## Screening crystals of the CsCl type for a specified Fermi velocity

With WC in PySCF, 10 crystals of the CsCl type are calculated one at a time until a Fermi velocity within 0.2 ×10⁵ m/s of 7.0 ×10⁵ m/s is found. The structures used here come from an earlier relaxation carried out with PBEsol. Known mean atomic mass of the candidates:

| candidate | mean atomic mass (u) |
|---|---|
| TiCu | 55.7 |
| ScCu | 54.3 |
| PtSi | 111.6 |
| CePt | 167.6 |
| NbCu | 78.2 |
| NiSi | 43.4 |
| GdIn | 136.0 |
| HfCu | 121.0 |
| ZrCu | 77.4 |
| LuY | 131.9 |

Within crystals of the CsCl type, the mean atomic mass and the Fermi velocity have so far tended to move in opposite directions, those with a higher mean atomic mass mostly having a lower Fermi velocity. This informs the selection.

Candidate 1: NbCu. Result: 4.3 ×10⁵ m/s.

Below target. Next: NiSi, lower mean atomic mass (43.4 u). Result: 7.0 ×10⁵ m/s.

This crystal is therefore the one sought, and no further candidates are examined.